Task: find the biaxial strain in the (0001) plane at which the volume per atom of WMoSe3S (P3m1) reaches 18.73 Å³, within 0.09 Å³. Calculations with PBE+D3(BJ) in VASP 6.6.1 answer this. The answer must come from runs at -3, -1.5, 0, +1.5 and +3 %, since these are the only settings that can be computed.

Run 1 is at 0 %: 19.17 Å³. The current value is too high, and stretching a crystal usually gives it more volume. The search therefore moves to -3 %. The result there is 18.25 Å³. From a straight line through the last two points, the target lies near -1.4 %. At -1.5 %, the nearest setting, the result is 18.71 Å³. With this result inside the tolerance, the search ends. It took three runs.